Using PET-OMat-S in UPET, the Young's modulus is calculated candidate by candidate until one of the 15 crystals of space group C2/m comes within 10.00 GPa of 51.63 GPa. Earlier calculations give the volume per atom for every candidate, as listed here.

```json
[
  {"candidate": "V2Cd2O7", "volume per atom (Å³)": 14.888},
  {"candidate": "Cu3Ir", "volume per atom (Å³)": 12.666},
  {"candidate": "Ge4Sn3S7", "volume per atom (Å³)": 22.284},
  {"candidate": "Al2GaIn3N6", "volume per atom (Å³)": 10.946},
  {"candidate": "Ni4Pt3", "volume per atom (Å³)": 13.084},
  {"candidate": "Sr3Ir2S7", "volume per atom (Å³)": 22.121},
  {"candidate": "FeCo2Pd2", "volume per atom (Å³)": 13.048},
  {"candidate": "YGaInP3", "volume per atom (Å³)": 20.752},
  {"candidate": "ZnNi3Pt2", "volume per atom (Å³)": 12.937},
  {"candidate": "HfNb3O8", "volume per atom (Å³)": 12.458},
  {"candidate": "SiGe", "volume per atom (Å³)": 21.956},
  {"candidate": "Nb3CN2", "volume per atom (Å³)": 11.258},
  {"candidate": "FeReB8", "volume per atom (Å³)": 7.891},
  {"candidate": "W2MoSi4Ge2", "volume per atom (Å³)": 14.201},
  {"candidate": "TaPb2BiS6", "volume per atom (Å³)": 25.419}
]
```

Among crystals of space group C2/m, a larger volume per atom has mostly gone with a lower Young's modulus in earlier results, and the search uses this as a guide.

The search begins with FeCo2Pd2, which gives 152.94 GPa.

Too high. The search turns to V2Cd2O7, whose volume per atom of 14.888 Å³ is larger, and finds 67.00 GPa.

Since the value is above the target, a candidate with a larger volume per atom is chosen: YGaInP3, at 20.752 Å³. Its result is 82.81 GPa.

The result for YGaInP3 moved away from the target, against the rule of thumb, so volume per atom is not all that counts. The search goes on. With the result too high, Sr3Ir2S7 follows, having a larger volume per atom of 22.121 Å³. It gives 41.78 GPa.

That makes it the crystal sought, and the search stops after four runs.